The biaxial strain in the (0001) plane required for the density of InAlN2 (P3m1) to reach 5.205 g/cm³, within a tolerance of 0.010 g/cm³, is located by a series of PET-OMat-S runs in UPET. The accessible settings were limited to 0, +1.5, +3 and +4.5 %, and no intermediate values were considered.

The first run, at +4.5 %, gives 5.017 g/cm³. Because stretching a crystal usually lowers its density and the current value was too low, +1.5 % was chosen for the next run, giving 5.208 g/cm³. The target of 5.205 g/cm³ is thus met within the tolerance, and no further runs were required.